Our goal is a crystal with a Debye temperature of 391 K, within 10 K, among 13 crystals of space group R3 that contain oxygen. With PBE in the unnamed code, we calculate one candidate at a time until we find one.

From earlier calculations we know the volume per atom of each candidate, and these values are collected in the table that follows.

| candidate | volume per atom (Å³) |
|---|---|
| AlGa3O6 | 9.7 |
| ZnCdGe2O6 | 11.8 |
| ZnCdSn2O6 | 12.7 |
| Li2TaAsO6 | 9.8 |
| LaGaIn2O6 | 13.1 |
| Mg2TiSiO6 | 9.8 |
| LaGaB2O6 | 12.0 |
| ZnCdGeSnO6 | 12.7 |
| La2ScAlO6 | 13.6 |
| Mg2HfSiO6 | 10.3 |
| Mg2HfSnO6 | 11.6 |
| Li2TaPO6 | 9.1 |
| Mg2ZrSiO6 | 10.3 |

For crystals of space group R3 that contain oxygen, earlier results suggest that a larger volume per atom mostly goes with a lower Debye temperature. This trend helps us decide which candidate to try next.

1. As a first candidate we take Mg2HfSnO6, which gives 547 K.
2. Too high. A crystal with a larger volume per atom should bring us closer, so we try LaGaIn2O6 with 13.1 Å³, which gives 392 K.

This matches the target of 391 K, so the search stops after two runs.